Target for ZrTiN2 (R-3m): density of 6.397 g/cm³, tolerance 0.010 g/cm³. The setting varied is biaxial strain in the (0001) plane. Calculations use PET-OMat-S in UPET. Only -1, 0, +1 and +2 % are open for calculation.

The starting run, at +2 %, yields 6.217 g/cm³.

Current result: too low. Because stretching a crystal usually lowers its density, +1 % is the setting to try next. The run gives 6.292 g/cm³.

Drawing a line through the last two results gives about -0.4 %. At 0 % the result is 6.364 g/cm³.

Continuing past the last setting, -1 % gives 6.434 g/cm³.

-1 % and 0 % are adjacent settings whose results enclose 6.397 g/cm³. Neither is within tolerance, so the search stops without a match. 0 % is nearer, at 6.364 g/cm³. By linear interpolation the target would be reached at about -0.5 %.